Which of 8 crystals of three elements has a density of states near the Fermi level of 0.31 states/eV per atom, within 0.04 states/eV per atom? I calculate the density of states near the Fermi level with RPBE in the unnamed code, one candidate at a time. The crystal structures used here had already been relaxed with PBEsol.

I do not need to calculate the mean atomic mass. It is known for all candidates and listed here.

| candidate | structure | mean atomic mass (u) |
|---|---|---|
| MnNi2Pt | Cmmm | 92 |
| FeNi2Pt | Cmmm | 92 |
| LaMnZn2 | P4/mmm | 81 |
| GaAl3As4 | P-3m1 | 56 |
| CoNi2Pt | Cmmm | 93 |
| MnCrF4 | Cmmm | 30 |
| MnCuF4 | Cmmm | 32 |
| Fe2NiRu | P4/mmm | 68 |

Earlier results on crystals of three elements link a higher mean atomic mass to a higher density of states near the Fermi level in most cases, and I rely on that when picking candidates. I begin the search with CoNi2Pt and obtain a density of states near the Fermi level of 1.33 states/eV per atom. Too high, so the next candidate should have a lower mean atomic mass. I pick MnCrF4, with 30 u, which gives 0.32 states/eV per atom. So this is the crystal the search was after, and I stop here.